We are looking among 10 films with (111) faces for one with a maximum atomic spin moment of 1.344 μB, to within 0.200 μB. Each candidate is calculated separately with PBEsol in the unnamed plane-wave code. For each candidate, the mean nearest-neighbour distance is known from earlier calculations and is given in the following table.

| candidate | crystal structure | film | mean nearest-neighbour distance (Å) |
|---|---|---|---|
| Fe6NiPt(111) | – | 8 Å, Ni at the surface | 2.51 |
| MnPt6Mo(111) | – | 9 Å, Mo at the surface | 2.66 |
| Ni(111) | fcc | 10.0 Å | 2.43 |
| CoNi6Cu(111) | – | 8 Å, Co at the surface | 2.41 |
| CoPt3(111) | Cu3Au type | 8.8 Å | 2.65 |
| Co(111) | Fd-3m | 9.4 Å | 2.35 |
| MoO2(111) | – | 8 Å, O at the surface | 2.10 |
| GdScPt6(111) | – | 9 Å, Sc at the surface | 2.79 |
| GdZrPt6(111) | – | 9 Å, Zr at the surface | 2.78 |
| Ni6CuPt(111) | – | 8 Å, Pt at the surface | 2.45 |

Earlier results tell us that for films with (111) faces, the maximum atomic spin moment is mostly larger when the mean nearest-neighbour distance is larger. That guides the choice here.

First up is Co(111), with a result of 1.848 μB. The result is above the target. We move to a smaller mean nearest-neighbour distance and pick MoO2(111) (2.10 Å), which gives 1.382 μB. This is close enough to the target of 1.344 μB, and the search ends with this crystal after two runs.